Using LAMMPS with EAM, several runs were made to find the share of Au replaced by Pt at which Au (fcc) has a volume per atom of 17.9 Å³, allowing a difference of 0.1 Å³. It should be kept in mind that runs are possible only at 0, 25, 50, 75 and 100 %.

At 25 %, the first calculation gives 17.2 Å³. This is lower than the target. To see which direction helps, a second run is made at 75 %, with a result of 16.1 Å³. The result is further from the target than before. The next run is therefore at 0 %, on the other side, and gives 17.9 Å³. With 17.9 Å³ at 0 %, the target is met, and the search ends after three runs.